## Finding a crystal with the wanted minimum optical phonon frequency among crystals of the NiAs type

This page records a search among 11 crystals of the NiAs type for a minimum optical phonon frequency of 245 cm⁻¹ (tolerance 4 cm⁻¹). Calculations were done one by one with PBEsol in VASP 6.6.1. Earlier calculations already give the bulk modulus for all candidates. Here they are:

| candidate | bulk modulus (GPa) |
|---|---|
| TiO | 250 |
| NiSb | 130 |
| BaO | 77 |
| ScTe | 70 |
| VAs | 158 |
| ThBi | 72 |
| CoSb | 153 |
| CoBi | 124 |
| AlP | 110 |
| LaP | 72 |
| AlCu | 122 |

In earlier results for crystals of the NiAs type, the minimum optical phonon frequency is mostly higher when the bulk modulus is higher. This trend guides the choice.

First candidate: CoBi, with 108 cm⁻¹. Below the target, so I went to a higher bulk modulus. TiO (250 GPa) gives 248 cm⁻¹. This crystal is the match, and the search is finished after two runs.